At which pressure does the mean nearest-neighbour distance of GeBi2Te2Se2 (R-3m) reach 2.855 Å, within 0.003 Å? We answer this with PBEsol calculations in VASP. The calculations can be set up for the following settings and no others: 0, 2, 4 and 6 GPa.

Starting at 2 GPa gives 2.874 Å. The value so far is too high. Since pressure usually brings the atoms closer together, the next run uses 4 GPa. It gives 2.855 Å. The value is close enough to the target, so the search ends after two runs.